The aim was to find the biaxial strain in the (10-10) plane at which the volume per atom of SiC (P3m1) reached 10.51 Å³, within 0.03 Å³. Each run was a PBE calculation in VASP 6.6.1. Runs were possible only at -1.5, -0.75, 0, +0.75 and +1.5 %.

The first calculation was done at +1.5 % and gave 10.76 Å³. The last value was too high. The next setting, 0 %, was taken from the side indicated by the fact that stretching a crystal usually gives it more volume, and the run gave 10.50 Å³. The result matched the target of 10.51 Å³ within the tolerance, and no further runs were made.